# Choosing the pressure that gives LiInO (C2/m) a target lattice parameter b

The aim is to find the pressure at which the lattice parameter b of LiInO (C2/m) reaches 7.039 Å within 0.020 Å. Each run uses rev-vdW-DF2 in CP2K 2026.2. Only the settings 0, 2, 4 and 8 GPa are available for calculation.

A first calculation at 4 GPa gives 7.107 Å. The last result was too high. The relevant physical fact is that pressure usually shortens the lattice parameters. Accordingly, 8 GPa was chosen next. This run gave 6.988 Å. No available setting meets the target of 7.039 Å within the tolerance. The target falls between the results for 4 GPa and 8 GPa, which are adjacent settings. Of these two, 8 GPa comes closest, with 6.988 Å. Linear interpolation places the target at about 6.3 GPa.